# Search for the share of Au replaced by Pd at which CuAuSn2 (R3) reaches a given density

For CuAuSn2 (R3), the share of Au replaced by Pd is varied until the density comes to 9.86 g/cm³ within 0.06 g/cm³. Runs use UPET with PET-MAD-S 1.6. Runs are possible only at 0, 33.3, 66.7 and 100 %.

Starting at 66.7 %, the result is 9.11 g/cm³. To find the direction from a result that is too low, a second run is made at 100 %, giving 8.66 g/cm³. The linear estimate from the last two runs is about 11 %. The next run uses the nearest available setting, 0 %, and gives 9.90 g/cm³. This is within the tolerance, so the search ends.